# Finding the share of Sb replaced by As at which AlGa2InSb4 (Cm) reaches a set mean nearest-neighbour distance

The aim is the share of Sb replaced by As at which the mean nearest-neighbour distance of AlGa2InSb4 (Cm) comes to 2.5194 Å, within 0.0060 Å. The runs use r2SCAN in VASP. No setting other than 0, 25, 50, 75 and 100 % can be run.

A first calculation at 25 % returns 2.5903 Å. One run cannot show the direction for a value above the target. A run at 0 % is added and gives 2.6766 Å. By a linear estimate the target lies at about 46 %. The run at 50 %, the nearest setting, gives 2.5349 Å. The step helped but did not reach the target. A run further on, at 75 %, yields 2.5027 Å. Between 50 % and 75 % the result crosses 2.5194 Å, yet neither setting falls within tolerance. The nearer of the two is 50 %, giving 2.5349 Å. Interpolating linearly between them gives about 62 % for the target.